The aim of this series of runs is to find the biaxial strain in the (0001) plane at which the volume per atom of SnS2 (CdI2 type) reaches 21.744 Å³, within 0.030 Å³. Each run is a PBE+D3(BJ) calculation in SIESTA. Calculations in this data set can be run only at -2.4, -1.6, -0.8 and 0 %, and no intermediate settings are available.

The first run, at -1.6 %, gives 21.929 Å³.
The value so far was too high, and since stretching a crystal usually gives it more volume, the search moved to -2.4 %, which gave 21.732 Å³.
With this the search was complete, since the result is within the tolerance.